Biaxial strain in the (010) plane required for a target density in PbZrO3 (Amm2)

We want to find the biaxial strain in the (010) plane that brings the density of PbZrO3 (Amm2) to 8.340 g/cm³, within 0.020 g/cm³. The density is calculated with LDA, using CP2K 2026.2. The available settings are limited to -1.6, -0.8, 0, +0.8 and +1.6 %, and no runs are possible between or beyond them.

A first run at -0.8 % gives 8.251 g/cm³.

The value so far is too low. Since stretching a crystal usually lowers its density, the next run moves to -1.6 %, which gives 8.331 g/cm³.

That result is close enough to 8.340 g/cm³, and the search stops.